### Pressure required for a target band gap in SrTi2PbO6 (P4/mmm)

Calculations with revPBE in SIESTA 5.4.2 determine the pressure at which the band gap of SrTi2PbO6 (P4/mmm) comes to 1.577 eV, within 0.008 eV. Runs are available only at 0, 5, 10 and 20 GPa.

At 0 GPa, the first result is 1.614 eV.

With the extreme setting, the first result was too high. The search therefore continued on the one remaining side with 10 GPa, which gave 1.540 eV.

A linear estimate points to roughly 5.0 GPa, so the next run is at the nearest setting, 5 GPa. It gives 1.579 eV.

This lies within the tolerance of the target, so the search ends.